Which of 12 point defects in crystals that contain copper has a substitution energy of 1.1 eV, within 0.1 eV? The substitution energy is calculated with PBE in Quantum ESPRESSO 7.5 for one candidate at a time.

Earlier calculations give the following values of change in volume per atom for the candidates.

```
candidate   crystal structure                      defect  change in volume (%)
AlCuS2                  I-42d  Ni-doped, cell of 32 atoms                 −0.50
Al5CuWMo               P4/mmm  Pt-doped, cell of 32 atoms                  1.08
NiCu                   P4/mmm  Pt-doped, cell of 32 atoms                  1.22
InCuO2               P6_3/mmc  Pb-doped, cell of 32 atoms                  2.83
Cu3SbSe4                I-42m  Ge-doped, cell of 32 atoms                 −1.73
CuOsO3                   R-3c  Ag-doped, cell of 40 atoms                  1.14
AlInCu2O4               P-3m1  Zn-doped, cell of 32 atoms                  2.20
Cu4SbAs                  P4mm  Ge-doped, cell of 24 atoms                 −0.28
Ba2LaCu3O7               Pmmm   S-doped, cell of 26 atoms                  4.76
KCu4As2                  R-3m  Si-doped, cell of 28 atoms                 −0.23
Al3CuPt                 P-3m1  Co-doped, cell of 30 atoms                 −0.31
InCuSeS                  P3m1  Pb-doped, cell of 36 atoms                  1.08
```

The choice relies on earlier results for point defects in crystals that contain copper: where the change in volume per atom is larger, the substitution energy is mostly higher.

Ge-doped Cu3SbSe4 is calculated first: −0.6 eV. The value is too low. Pt-doped Al5CuWMo, with a larger change in volume per atom of 1.08 %, comes next and gives 0.0 eV. That is too low. Next comes a crystal with a larger change in volume per atom: Pb-doped InCuO2, at 2.83 %. It gives 1.9 eV. The last two results, joined by a straight line, place the target near a change in volume per atom of 2.09 %. Zn-doped AlInCu2O4, with 2.20 %, is closest of those left. Result: 3.8 eV. The value for Zn-doped AlInCu2O4 departs from the target, against expectation from change in volume per atom. Other factors matter. The search continues. A candidate with a smaller change in volume per atom should bring the value down. The next one is Ag-doped CuOsO3, whose change in volume per atom is 1.14 %, and it gives 1.1 eV. With a target of 1.1 eV, this crystal meets the criterion, and no further crystals are needed.